## Tuning the ionisation energy of Sb2S2O (single layer) by strain along the line at right angles to a shortest lattice vector under uniaxial stress

The aim here is to find the strain along the line at right angles to a shortest lattice vector under uniaxial stress at which the ionisation energy of Sb2S2O (single layer) reaches 5.32 eV, within 0.01 eV. The calculations use PBEsol in Quantum ESPRESSO 7.5. The settings available for the runs were 0, +1.2, +2.4 and +4.8 %, and no others.

The search begins at +1.2 %, with a result of 5.36 eV.

That is too high, and one run does not tell us which way to go, so a second run follows at 0 %. It gives 5.32 eV. With this result inside the tolerance, we can stop the search.